Which of 9 crystals of space group Cmmm that contain oxygen has a band gap of 1.30 eV, within 0.06 eV? We calculate the band gap for one candidate at a time with PBEsol in Quantum ESPRESSO.

The following table lists the formation energy for each candidate, taken from earlier calculations.

| candidate | formation energy (eV/atom) |
|---|---|
| VSnO4 | -2.03 |
| Ba2SrSn3O9 | -2.26 |
| WMoO6 | -2.04 |
| Zr2SiGeO8 | -2.75 |
| MgHg3O4 | -0.79 |
| ZrHf3O8 | -3.56 |
| HfTi2NbO8 | -3.09 |
| ZrSiO4 | -2.95 |
| SrMn2O3 | -1.86 |

The search draws on earlier results for crystals of space group Cmmm that contain oxygen, which show that a higher formation energy mostly comes with a smaller band gap.

For the first candidate, WMoO6, the calculation yields a band gap of 0.24 eV. To bring the result up toward the target, we choose a lower formation energy: Zr2SiGeO8 with -2.75 eV/atom, giving 1.29 eV. That identifies the crystal in question, which ends the search after two runs.